For 9 crystals of three elements, the effective electron mass is calculated successively with PBE+U in Quantum ESPRESSO 7.5 until one is found with a value of 0.312 mₑ, within 0.030 mₑ. For each candidate the minimum direct gap is known from prior calculations, as set out below.

| candidate | minimum direct gap (eV) |
|---|---|
| SrTiO3 (cubic perovskite) | 2.62 |
| MgTiO3 (cubic perovskite) | 2.22 |
| HfGeO4 (Cmmm) | 1.54 |
| ZnHgS2 (P3m1) | 0.36 |
| ScCuS2 (P3m1) | 1.89 |
| ZnBeS2 (R3m) | 3.19 |
| Ti2N2O (Cmc2_1) | 2.33 |
| TiSiO4 (F-43m) | 4.42 |
| SnSiO4 (F-43m) | 2.80 |

Among crystals of three elements, previous calculations indicate that a larger minimum direct gap generally accompanies a larger effective electron mass. The search is directed accordingly.

1. For SrTiO3, the first candidate, the effective electron mass is found to be 0.657 mₑ.
2. Since the value exceeds the target, the search turns to a crystal with a smaller minimum direct gap, namely Ti2N2O (2.33 eV). The result is 0.989 mₑ.
3. The result for Ti2N2O moved away from the target, contrary to the rule of thumb, which shows that the minimum direct gap does not determine the outcome alone. The search continues nonetheless. As the result is too high, HfGeO4 is chosen next, its minimum direct gap of 1.54 eV being smaller. It produces 0.327 mₑ.

This crystal is therefore the one sought, and the search concludes.